**Finding the biaxial strain in the (010) plane at which Ga3InSb2As2 (Amm2) has the mean nearest-neighbour distance we want**

Here is the question. At which biaxial strain in the (010) plane does the mean nearest-neighbour distance of Ga3InSb2As2 (Amm2) reach 2.573 Å, within 0.002 Å? We answer it with r2SCAN calculations in GPAW 26.7.0. There are runs at 0, +1.5, +3 and +4.5 %. Those are the only settings we can use.

The search begins at 0 %, which gives 2.559 Å.
Right now we are too low. From physics, stretching a crystal usually moves its atoms apart. So the next run should use +1.5 %. That run gives 2.573 Å.
This meets the target 2.573 Å within the tolerance. No more runs are needed.